For ZnCdSe2 (P3m1), a lattice parameter c of 6.91 Å is wanted, within 0.01 Å. The share of Cd replaced by Mg that gives it is found from PBE calculations in VASP. The runs are limited to 0, 25, 50, 75 and 100 %.

A first run at 50 % gives 6.88 Å. This result is too low. To find the direction, a second run is needed. At 100 %, it gives 6.79 Å.

The target is placed at about 33 % by a straight line through the last two runs. The run at 25 %, the nearest setting, gives 6.92 Å. With this, the tolerance is met after three runs. No further runs are made.